Effect of biaxial strain in the (001) plane on the band gap of AlGa4As5 (I-4)

The target is a band gap of 0.72 eV for AlGa4As5 (I-4), within 0.01 eV. To find the biaxial strain in the (001) plane that gives it, runs with PBEsol in Quantum ESPRESSO were made. Calculations can only be run at -2.4, -1.6, -0.8 and 0 %.

The first run, at 0 %, gives 0.63 eV.

Because the opening run already used the outermost setting and came out too low, the search could move in one direction only. The next run used -1.6 %, with the result 0.69 eV.

Drawing a straight line through the last two results puts the target near -2.40 %, so the next run is at -2.4 %. It gives 0.72 eV.

Since the result falls within the tolerance of the target, the search ends.